Selection by Grüneisen parameter from crystals that contain chromium

Target: Grüneisen parameter of 1.59 (tolerance 0.01). Candidates: 14 crystals that contain chromium. Method: PBEsol, VASP, one candidate per run.

Table: formation energy per candidate, from earlier calculations.

<table>
<tr><th>candidate</th><th>formation energy (eV/atom)</th></tr>
<tr><td>CrMo3 (Fm-3m)</td><td>0.06</td></tr>
<tr><td>CaCrO4 (I4_1/amd)</td><td>-2.45</td></tr>
<tr><td>Cr3Mo (Fm-3m)</td><td>0.06</td></tr>
<tr><td>CrB (Cmcm)</td><td>-0.58</td></tr>
<tr><td>CrSi2 (P6_222)</td><td>-0.47</td></tr>
<tr><td>Cr2B (I4/mcm)</td><td>-0.42</td></tr>
<tr><td>VCr (CsCl type)</td><td>-0.09</td></tr>
<tr><td>Cr3Sn (Pm-3n)</td><td>0.22</td></tr>
<tr><td>Cr3Si (Pm-3n)</td><td>-0.40</td></tr>
<tr><td>VCr3 (Fm-3m)</td><td>-0.07</td></tr>
<tr><td>V3Cr (Fm-3m)</td><td>-0.04</td></tr>
<tr><td>Cr3W (Fm-3m)</td><td>0.07</td></tr>
<tr><td>CrW3 (Fm-3m)</td><td>0.06</td></tr>
<tr><td>Cr3Ge (Pm-3n)</td><td>-0.17</td></tr>
</table>

Trend used for selection, valid for crystals that contain chromium: a higher formation energy usually goes with a larger Grüneisen parameter, according to earlier results. Candidate 1: Cr3Sn, result 1.86. This is too high, so a crystal with a lower formation energy is next: CrB, with -0.58 eV/atom. It gives 1.51. Fitting a straight line to the last two points gives a formation energy of about -0.40 eV/atom. Cr3Si, at -0.40 eV/atom, is the nearest match left. It yields 1.59. Search complete: this crystal meets 1.59.